Among 13 crystals of space group P3m1, the aim was to find one with an effective hole mass of 0.769 mₑ within 0.030 mₑ. The effective hole mass was calculated for one candidate at a time with LDA in CP2K 2026.2. Before the properties were calculated, each structure had been relaxed at the PBEsol level. Previously calculated values of the band gap for the candidates are summarised below.

| candidate | band gap (eV) |
|---|---|
| B8P7N | 0.75 |
| YAl3Ga2N6 | 2.17 |
| Ge2SnTe2Se | 0.36 |
| YAlIn2N4 | 0.83 |
| Pb6Te2SeS3 | 0.67 |
| MgZn5Te3S3 | 0.32 |
| Al2GaP3 | 1.47 |
| ScAl3Ga2N6 | 2.72 |
| Mg2Zn3PbTe6 | 0.87 |
| AlGa2BN4 | 2.95 |
| ScGa4BN6 | 2.26 |
| Mg2Zn3HgTe6 | 0.55 |
| Sc2GaN3 | 2.27 |

Candidates were selected using the trend found earlier for crystals of space group P3m1: a larger band gap mostly came with a larger effective hole mass.

The initial candidate, Sc2GaN3, gave an effective hole mass of 3.406 mₑ.

Since the value exceeded the target, the next candidate had a smaller band gap. This was MgZn5Te3S3 (0.32 eV), which gave 0.229 mₑ.

Fitting a straight line to the last two points gave a band gap of roughly 0.65 eV for the target. The candidate nearest to this, Pb6Te2SeS3 (0.67 eV), gave 0.270 mₑ.

Since the value fell short of the target, the next candidate had a larger band gap. This was Al2GaP3 (1.47 eV), which gave 0.273 mₑ.

The result was too low, so a crystal with a larger band gap was chosen next: YAl3Ga2N6, with a band gap of 2.17 eV. It gave 0.882 mₑ.

No further candidate was calculated. Taken together, the results and the search rule indicated band gap between 1.47 eV and 2.17 eV for the wanted crystal, yet no untried candidate had a value there. Of all the results, that of YAl3Ga2N6 came closest, with 0.882 mₑ.